Which of the crystals that contain tantalum has the wanted formation energy?

In this part we want to find which of 12 crystals that contain tantalum has a formation energy of -2.925 eV/atom, within 0.100 eV/atom. The formation energy is calculated for one candidate at a time with r2SCAN in the unnamed plane-wave code. From earlier calculations we already know the mean nearest-neighbour distance for every candidate. These values are shown here:

<table>
<tr><th>candidate</th><th>mean nearest-neighbour distance (Å)</th></tr>
<tr><td>TaNiGe (P6_3mc)</td><td>2.4674</td></tr>
<tr><td>LiTaCu2Te4 (P-42m)</td><td>2.6304</td></tr>
<tr><td>TaC (rock salt)</td><td>2.2310</td></tr>
<tr><td>Ta2O5 (Pbam)</td><td>1.8571</td></tr>
<tr><td>Ta3VO10 (Pm)</td><td>1.8379</td></tr>
<tr><td>Ta3WMo2 (P4/mmm)</td><td>2.7856</td></tr>
<tr><td>TaNbSi2 (Immm)</td><td>2.5872</td></tr>
<tr><td>Ta2Al5Pt (P4/mmm)</td><td>2.7305</td></tr>
<tr><td>TaCuRhRu (P4mm)</td><td>2.6239</td></tr>
<tr><td>TaWSi2Ge2 (Amm2)</td><td>2.6689</td></tr>
<tr><td>Ti2TaSi2 (P4/mbm)</td><td>2.5015</td></tr>
<tr><td>TaAl2W5 (P-4m2)</td><td>2.5713</td></tr>
</table>

Our choice was guided by earlier results for crystals that contain tantalum, where those with a larger mean nearest-neighbour distance mostly also have a higher formation energy.

The first candidate is TaCuRhRu, and its formation energy comes out as -0.334 eV/atom. The result is too high. Ta3VO10, with a mean nearest-neighbour distance of 1.8379 Å, is a candidate with a smaller mean nearest-neighbour distance, and it gives -2.905 eV/atom. So this is the crystal we were looking for.